Finding the strain along [11-20] under uniaxial stress that sets the Fermi velocity of HfMoP2 (P-3m1)

For HfMoP2 (P-3m1), the strain along [11-20] under uniaxial stress is changed until the Fermi velocity is 3.72 ×10⁵ m/s, within 0.01 ×10⁵ m/s. All runs are done with LDA in FLEUR MaX-R8.1. Before these calculations, the structures had been relaxed with PBE. Only the values 0, +1.2, +2.4 and +3.6 % can be sampled in the calculations.

The first run, at 0 %, gives 3.85 ×10⁵ m/s. Run one used the outermost setting, and the value came out too high. The remaining settings are all on one side. The search moved to +2.4 %. This run gave 3.76 ×10⁵ m/s. The last two runs, joined by a straight line, point to about +3.5 %. At +3.6 %, the nearest available setting, the result is 3.72 ×10⁵ m/s. This value is close enough to the target. The search is complete after three runs.